At which biaxial strain in the (10-10) plane the band gap of CaSnB2O6 (R-3) comes to 3.746 eV, within 0.005 eV, is settled here by calculations with PBE in GPAW. Only the settings -1.5, -1, -0.5 and 0 % were available for the runs.

Starting at 0 %, the calculation gives 3.711 eV. Because the opening run already used the outermost setting and came out too low, the search could move in one direction only. The next run used −1 %, with the result 3.780 eV. The last two runs, joined by a straight line, place the target at about −0.51 %. At −0.5 %, the nearest setting to that, the result is 3.746 eV. The tolerance is satisfied at this point, which concludes the search.